Finding the pressure that gives SiGeO4 (P6_3) a wanted volume per atom

For SiGeO4 (P6_3) I look for the pressure that brings the volume per atom to 15.43 Å³ within 0.10 Å³. The runs are r2SCAN calculations done in VASP. The available settings are limited to 0, 3, 6, 9 and 12 GPa. No other settings can be run.

The run at 9 GPa comes first and gives 14.23 Å³. The value so far is too low. Since pressure lowers the volume per atom, I move to 6 GPa, which gives 14.74 Å³.

A straight line through the last two runs reaches the target at about 1.9 GPa. The nearest setting available is 3 GPa, which gives 15.44 Å³. This result lies close enough to 15.43 Å³, and the search ends after three runs.

The table below gathers every run from this entry, in the order I carried them out.

\begin{tabular}{lr}
\hline
pressure (GPa) & volume per atom (Å³) \\
\hline
9 & 14.23 \\
6 & 14.74 \\
3 & 15.44 \\
\hline
\end{tabular}